To find the biaxial strain in the (001) plane that brings the density of ZrO2 (Pca2_1) to 6.03 g/cm³ (tolerance 0.01 g/cm³), we ran a series of PBEsol calculations in VASP. Only the settings -1, -0.5, 0, +0.5 and +1 % are accessible in the present set of runs.

Starting from 0 %, we obtain 6.07 g/cm³.
At this stage the result was too high. It is known that stretching a crystal usually lowers its density, so +0.5 % was chosen next, giving 6.03 g/cm³.
No further settings were tried, as this value falls within the tolerance. The search thus required two runs.